This section searches for the biaxial strain in the (001) plane that brings the strain normal to the plane of HfTi2IrSi4 (Pm) to 4.4 %, to within 0.4 %, using PBEsol calculations in VASP 6.6.1. Calculations can be run only at the settings -3, -1.5, +1.5 and +3 %, so the answer has to be taken from among these values.

At +3 %, the first run yields -3.3 %.

Here the value is too low, and a crystal that is stretched in a plane usually gets thinner across it. This points to -1.5 % as the next setting, which yields 2.1 %.

Drawing a straight line through the two latest points puts the target at roughly -3.4 %. At -3 %, the nearest available setting, the result is 4.3 %.

This meets the target of 4.4 % within the tolerance, and no further runs are needed.